# Identification of a crystal with a given bulk modulus among crystals of space group P1

Calculations with PBEsol in the unnamed code are made, one candidate after another, to find which of 10 crystals of space group P1 reaches a bulk modulus of 72 GPa within 5 GPa. The mean nearest-neighbour distance of each candidate, known from earlier calculations, is listed in the table below.

| candidate | mean nearest-neighbour distance (Å) |
|---|---|
| AlTlCu2SeS3 | 2.32 |
| Al3Sb5As4P4 | 2.50 |
| Sc7Ga5Ge6O30 | 1.85 |
| CsK3Tl4O4 | 2.46 |
| Y5In3O12 | 2.18 |
| AlGaCu2SeS3 | 2.28 |
| ZnAg2GeTe2Se2 | 2.52 |
| K4Se3S3 | 2.59 |
| ZrHf2Si3N8 | 1.80 |
| AlInCu2SeS3 | 2.31 |

Earlier results for crystals of space group P1 show that those with a larger mean nearest-neighbour distance mostly have a lower bulk modulus. This guides the choice of candidates. The search begins with ZnAg2GeTe2Se2. Its bulk modulus is calculated to be 52 GPa. Being too low, this result points to a crystal with a smaller mean nearest-neighbour distance. The choice falls on CsK3Tl4O4 (2.46 Å), which yields 21 GPa. For CsK3Tl4O4, the value departs from the target rather than approaching it, which shows that the mean nearest-neighbour distance is not all that matters. The search goes on. A smaller mean nearest-neighbour distance is called for, as the last value was too low. For Y5In3O12, with a mean nearest-neighbour distance of 2.18 Å, the calculation gives 154 GPa. According to a linear estimate, a mean nearest-neighbour distance of approximately 2.35 Å should meet the target. The nearest of the remaining crystals is AlTlCu2SeS3, whose mean nearest-neighbour distance is 2.32 Å, and the calculation gives 73 GPa. This crystal is the one sought, and the search concludes after four runs.